The question is at which number of layers the minimum direct gap of SnS2 (CdI2 type) reaches 1.722 eV, within 0.004 eV. It is answered by PBE+D3(BJ) calculations in VASP 6.6.1. The runs are restricted to 1, 2, 3 and 4 layers.

The search is started at 4 layers, where 1.689 eV results. Too low a value was returned by the first run, made at an extreme setting. This left settings on a single side, of which 2 layers was taken next. It gave 1.733 eV. The target lies between the results at 2 layers and 4 layers, so 3 layers is tried next. It gives 1.724 eV. Since the tolerance is satisfied, the search stops at this point, after three runs.